### Screening crystals of space group Pm that contain oxygen by mean nearest-neighbour distance

The aim is to find, among 9 crystals of space group Pm that contain oxygen, one with a mean nearest-neighbour distance of 1.846 Å, within 0.020 Å. Candidates are calculated one by one with CHGNet 0.3.0 in the chgnet package.

Each candidate's mean atomic mass, known beforehand, is given below.

| candidate | mean atomic mass (u) |
|---|---|
| WSnO5 | 54.6 |
| HfMoO5 | 50.6 |
| LiScNbBiO6 | 45.0 |
| TaNb2VO10 | 41.3 |
| BaTiO3 | 46.6 |
| LaLu2YO6 | 67.4 |
| La3YO6 | 60.2 |
| LiNbFeBiO6 | 46.1 |
| ZrSi3O8 | 25.3 |

The choice is guided by earlier results for crystals of space group Pm that contain oxygen: where the mean atomic mass is higher, the mean nearest-neighbour distance is mostly larger as well.

The first candidate is WSnO5, with a mean nearest-neighbour distance of 1.930 Å. That is too high, so the next candidate has a lower mean atomic mass: HfMoO5, at 50.6 u. It gives 1.913 Å. The last result is too high. A lower mean atomic mass points to BaTiO3 (46.6 u), which gives 2.062 Å. Contrary to the guide, BaTiO3 moves the result away from the target. Other factors besides the mean atomic mass matter here. The search continues. Since the value is too high, TaNb2VO10 is tried next for its lower mean atomic mass of 41.3 u. It gives 1.846 Å. This is the crystal that was looked for, so the search ends.